The question here is at which pressure the lattice parameter a of Ga3InTe2Se2 (P3m1) reaches 3.94 Å, within 0.01 Å. Calculations with PBE+D3(BJ) in GPAW are used to answer it. Calculations are available only at the following settings: 0, 1, 2 and 4 GPa.

The search opens with a run at 0 GPa, which gives 4.00 Å.

With the result too high, we can rely on a simple physical fact: pressure usually shortens the lattice parameters. The setting that this suggests next is 2 GPa, and it gives 3.94 Å.

That is close enough to the target of 3.94 Å, and the search stops.